Using VASP at the r2SCAN level, we search for the share of N replaced by O at which the lattice parameter a of InN (wurtzite) equals 3.5627 Å within 0.0010 Å. The available runs are restricted to settings of 0, 5.56, 12.5 and 25 %.

At 0 %, the first result is 3.5513 Å.

A result that is too low at the outermost setting leaves only one direction open. The subsequent run therefore used 12.5 %, for which the value was 3.5621 Å.

This falls within the tolerance, and the search is accordingly concluded.